**Finding the share of Li replaced by Na at which Li2Te (antifluorite) reaches a target volume per atom**

Calculations with PBEsol in VASP are used to find the share of Li replaced by Na at which the volume per atom of Li2Te (antifluorite) equals 24.847 Å³ to within 0.500 Å³. Only the settings 0, 25, 62.5, 75 and 100 % were available for the runs.

First, 75 % is tried, giving 29.785 Å³. The value is too high. Which way to move is not yet known from one run, so 100 % is tried next and gives 31.809 Å³.

From a straight line through the last two points, about 14 % should reach the target. Running at the nearest setting, 25 %, gives 25.139 Å³. Here the tolerance is met, and the search stops after three runs in total.